### Selection of a crystal with a target ionisation energy from sheets that contain sulfur

This section describes a search among 10 sheets that contain sulfur for an ionisation energy of 5.177 eV, with a tolerance of 0.090 eV. Calculations are performed with PBE in PySCF, one candidate at a time. Relaxed structures from LDA served as input for the calculations reported here. The following table lists the band gap of every candidate, as known from earlier calculations.

```
candidate	band gap (eV)
MnSnP2S6	1.0
SnSeS	1.0
HfSeS	0.8
Ge2SeS	1.0
GeS	1.2
Ge4SeS3	1.1
ZrSnS4	0.2
HfSnS4	0.3
Pb2SeS	1.4
Cd2SeS	0.5
```

For sheets that contain sulfur, it is known from earlier results that a larger band gap is mostly accompanied by a lower ionisation energy. This trend is used to select the next candidate. The search starts with HfSeS, which gives 5.936 eV. This result is above the target, so a crystal with a larger band gap is taken next: Ge4SeS3, whose band gap is 1.1 eV. It gives 4.238 eV. This result is below the target, so a crystal with a smaller band gap is taken next: MnSnP2S6, whose band gap is 1.0 eV. It gives 5.234 eV. This is within the tolerance around the target of 5.177 eV, so this crystal is the one sought. The search is ended after three runs.